**The thickness of a film with (110) faces at which ZrHfC2 (P4/mmm) reaches a chosen mean nearest-neighbour distance**

The task was to determine the thickness of a film with (110) faces that brings the mean nearest-neighbour distance of ZrHfC2 (P4/mmm) to 2.2596 Å within 0.0030 Å. I used LDA in Quantum ESPRESSO for this. The calculations can only be carried out at 4.6, 6.9, 9.2 and 11.5 Å, so the answer is limited to these settings.

A first run at 6.9 Å gave a value of 2.2491 Å. This value is too low. As one run does not show which way to go, I tried 11.5 Å next, which gave 2.2617 Å. With this result the target is met within the tolerance, after two runs.